## Which biaxial strain in the (100) plane gives YScSi2O7 (C2) the volume per atom we want

This search looks for the biaxial strain in the (100) plane that gives YScSi2O7 (C2) a volume per atom of 12.143 Å³, within 0.020 Å³. All runs use PBEsol in GPAW 26.7.0. The available settings are -0.8, 0, +0.8 and +1.6 %, and no others can be run.

The first run, at +0.8 %, gives 12.264 Å³. The value so far is too high. Since stretching a crystal usually gives it more volume, the next setting to try is −0.8 %, and it gives 12.038 Å³. A straight line through the last two runs reaches the target at about −0.06 %. The nearest available setting is 0 %, which gives 12.150 Å³. That lands within the tolerance, so we are done after three runs.

Below is the complete run log for this search, in the order the runs were made.

```json
[
  {"strain (%)": 0.8, "volume per atom (Å³)": 12.264},
  {"strain (%)": -0.8, "volume per atom (Å³)": 12.038},
  {"strain (%)": 0, "volume per atom (Å³)": 12.150}
]
```